Sought: a crystal among 10 films with (10-11) faces whose surface energy is 2.75 J/m², within 0.09 J/m². The surface energy is obtained with PET-OMat-S in UPET, for one candidate at a time. For each candidate, the mean nearest-neighbour distance had already been calculated. These values are collected in the table below.

| candidate | crystal structure | film | mean nearest-neighbour distance (Å) |
|---|---|---|---|
| HfB2(10-11) | P6/mmm | 19.2 Å | 2.02 |
| NbCo6Ge6(10-11) | P6/mmm | 11.2 Å | 2.42 |
| Hf2P2S(10-11) | P-3m1 | 9.3 Å | 2.49 |
| Ta6V7(10-11) | R-3m | 8.5 Å | 2.58 |
| K3P(10-11) | P6_3/mmc | 8.9 Å | 3.33 |
| CoRh(10-11) | R-3m | 9.0 Å | 2.49 |
| Fe4Co(10-11) | R-3m | 6.2 Å | 2.41 |
| Cu3Pd2(10-11) | R-3m | 9.3 Å | 2.52 |
| B6P(10-11) | R-3m | 9.5 Å | 1.76 |
| Sn4As3(10-11) | R-3m | 10.7 Å | 2.76 |

Among films with (10-11) faces, a larger mean nearest-neighbour distance has mostly been found together with a lower surface energy in earlier results, and the selection was guided accordingly.

Cu3Pd2(10-11) is calculated first. A surface energy of 1.53 J/m² is obtained. With the result too low, HfB2(10-11) is taken next, as its mean nearest-neighbour distance of 2.02 Å is smaller. It gives 2.73 J/m². The target of 2.75 J/m² is matched within the tolerance by this crystal, and the search was closed after two runs.